We ask at which biaxial strain in the (001) plane the density of ZnCdSeS (Pmm2) reaches 4.89 g/cm³, within 0.01 g/cm³. We answer this with SevenNet-0 calculations in SevenNet 0.13.0. Calculations are available only at -1.6, -0.8, 0, +0.8 and +1.6 %.

Our first run uses 0 % and returns 4.84 g/cm³. The result to date is too low. The next step follows from the fact that stretching a crystal usually lowers its density. Setting -1.6 % gives 4.89 g/cm³. With this result inside the tolerance, the search stops.